Target: a density of 4.498 g/cm³ for SnS2 (CdI2 type), within 0.004 g/cm³. Setting varied: biaxial strain in the (0001) plane. Method: vdW-DF-cx in SIESTA. Values are available at -1, -0.5, 0, +0.5 and +1 %. Other settings have no entries.

We start at 0 %. This gives 4.457 g/cm³. The value so far is too low. Since stretching a crystal usually lowers its density, the next run uses -0.5 %. It gives 4.474 g/cm³. Drawing a straight line through the last two results puts the target near -1.21 %. The closest setting we can use is -1 %. The result is 4.498 g/cm³. That is within the tolerance. In total the search took three runs.